Exercise: finding a wanted minimum direct gap among crystals that contain aluminium

The task is to find, among 11 crystals that contain aluminium, a crystal with a minimum direct gap of 3.0 eV, within 0.2 eV. The minimum direct gap is computed for one candidate after another, using PBE+D3 in GPAW 26.7.0. Before these calculations, all structures had been relaxed with r2SCAN. We already have the mean atomic mass for each crystal. It is shown in the table.

| candidate | structure | mean atomic mass (u) |
|---|---|---|
| AlSb | zinc blende | 74.37 |
| AlIn2AsP2 | Cm | 65.58 |
| Al4SbP3 | Amm2 | 40.33 |
| GaAlSb2 | Pmc2_1 | 85.06 |
| LaLuAl2O6 | R32 | 46.38 |
| AlGaS3 | C2/m | 38.58 |
| LaAl2BiO6 | R32 | 49.78 |
| AlPO4 | P3_121 | 20.33 |
| Al2InP3 | Pmm2 | 43.62 |
| AlN | zinc blende | 20.49 |
| AlGa2In2As5 | Cm | 77.07 |

Earlier results for crystals that contain aluminium show a trend. Those with a higher mean atomic mass mostly have a smaller minimum direct gap. We use this to guide the choice. The first candidate is AlGa2In2As5. Its minimum direct gap comes out as 0.3 eV. The result falls short of the target. The next candidate should have a lower mean atomic mass. We take LaLuAl2O6, whose mean atomic mass is 46.38 u, and obtain 4.9 eV. A straight line through the last two results puts the target at a mean atomic mass of about 59.06 u. Of the remaining crystals, AlIn2AsP2 comes nearest, with 65.58 u. It gives 0.9 eV. A linear estimate from the last two results suggests a mean atomic mass of about 55.50 u. Among those left, LaAl2BiO6 is nearest, at 49.78 u. Its result is 2.9 eV. The tolerance is met. We have found the crystal after four runs.